To find the strain along [0001] under uniaxial stress that gives TiVCl6 (P-31m) a volume per atom of 23.314 Å³ (within 0.030 Å³), I ran VASP with PBE+D3(BJ) at several settings. Keep in mind that the settings are limited to -1.6, -0.8, 0, +0.8 and +1.6 %.

I began with a run at 0 %. It came out at 23.454 Å³. We are too high at this point. It is known that stretching a crystal usually gives it more volume. That points to −1.6 %, which gives 23.198 Å³. Drawing a straight line through the last two points gives about −0.88 %. The closest I could run was −0.8 %, which gave 23.324 Å³. This lies within the tolerance of the target. The search took three runs.